### Search for a target mean nearest-neighbour distance among crystals that contain zirconium

Which of 12 crystals that contain zirconium has a mean nearest-neighbour distance of 2.6272 Å, within 0.0300 Å? The mean nearest-neighbour distance is calculated for one candidate at a time with PET-OMat-S in UPET 0.3.1.

Known values of mean atomic mass for the candidates are as follows.

| candidate | structure | mean atomic mass (u) |
|---|---|---|
| Zr3TaN4 | R-3m | 64 |
| Ba2ZrGeO6 | Fm-3m | 53 |
| ZrHfTi2Si6Ge2 | C2 | 57 |
| ZrNiPt2Si4 | Pm | 82 |
| Li5ZrP3 | C2/c | 24 |
| SrZrPt4 | F-43m | 160 |
| ZrTiS4 | P2_12_12 | 45 |
| Zr2AgC | P6_3/mmc | 76 |
| Sr2Zr2Sb3Cl3 | Amm2 | 83 |
| ZrTa2Ga9 | C2/m | 90 |
| ZrNb2CN2 | Imm2 | 53 |
| ZrGe3O8 | C222 | 36 |

The choice is guided by earlier results for crystals that contain zirconium, in which the mean nearest-neighbour distance is mostly larger where the mean atomic mass is higher.

Ba2ZrGeO6 is taken first and gives 2.1672 Å. Too low, so the search turns to a higher mean atomic mass, choosing ZrTa2Ga9 (90 u), which gives 2.7115 Å. A straight line through the last two results puts the target at a mean atomic mass of about 84 u. Of those left, Sr2Zr2Sb3Cl3 comes nearest (83 u) and gives 2.8573 Å. The result for Sr2Zr2Sb3Cl3 moved away from the target, against the rule of thumb, so mean atomic mass is not the only factor. To lower the result, ZrHfTi2Si6Ge2, with a lower mean atomic mass of 57 u, is calculated next: 2.6228 Å. This crystal is therefore the one sought, and the search ends.